### Memo: which of the films with (101) faces meets the wanted net spin moment per atom

I want to find which of the 10 films with (101) faces reaches a net spin moment per atom of 1.8 μB, within 0.1 μB. To answer this I calculate one candidate at a time with r2SCAN in the unnamed code. Structural relaxation was done separately, with PBEsol, before the calculations reported here.

The candidates and their densities of states near the Fermi level, taken from earlier calculations, are listed below.

| candidate | crystal structure | film | DOS within 0.2 eV of the Fermi level (states/eV per atom) |
|---|---|---|---|
| BaCr2As2(101) | I4/mmm | 11.4 Å | 0.559 |
| Fe3Ni5Ru2(101) | – | 10 Å, Ru at the surface | 0.634 |
| Ba3Mn6Sb2P4(101) | – | 11 Å, Sb at the surface | 0.595 |
| EuFe2As2(101) | I4/mmm | 11.0 Å | 0.876 |
| FeNi(101) | P4/mmm | 10.1 Å | 0.681 |
| Co5Si3Ge2(101) | P4/mmm | 10.8 Å | 0.436 |
| BaMn2P2(101) | I4/mmm | 10.8 Å | 0.491 |
| KFe2As2(101) | I4/mmm | 7.1 Å | 0.607 |
| Fe2B(101) | I4/mcm | 6.4 Å | 0.416 |
| Ba3Mn6As2P4(101) | – | 11 Å, As at the surface | 0.501 |

I picked the candidate using earlier results for films with (101) faces, where the net spin moment per atom is mostly larger when the density of states near the Fermi level is higher.

1. For Ba3Mn6Sb2P4(101), the first candidate, I get 1.0 μB.
2. That is too low, so the next candidate should have a higher density of states near the Fermi level. I chose EuFe2As2(101), whose density of states near the Fermi level is 0.876 states/eV per atom. It gives 2.3 μB.
3. Since the result is above the target, I picked a crystal with a lower density of states near the Fermi level: FeNi(101), at 0.681 states/eV per atom. It gives 1.8 μB.

The result meets the target value 1.8 μB, so this is the crystal I was looking for.